Biaxial strain in its plane needed for a given minimum direct gap in ZrHfSe4 (single layer)

Runs with PBE in GPAW are used to find the biaxial strain in its plane at which ZrHfSe4 (single layer) reaches a minimum direct gap of 0.43 eV. A deviation of up to 0.02 eV is accepted. All structures come from an earlier relaxation with PBEsol. We can run at 0, +1, +2 and +3 %. No other settings are possible.

A run at 0 % comes first. It gives 0.30 eV. The first run sat at the edge of the available settings. Its value came out too low. All remaining candidates lie on one side, and +1 % is next. It yields 0.43 eV. This is close enough to the target of 0.43 eV. The search is complete.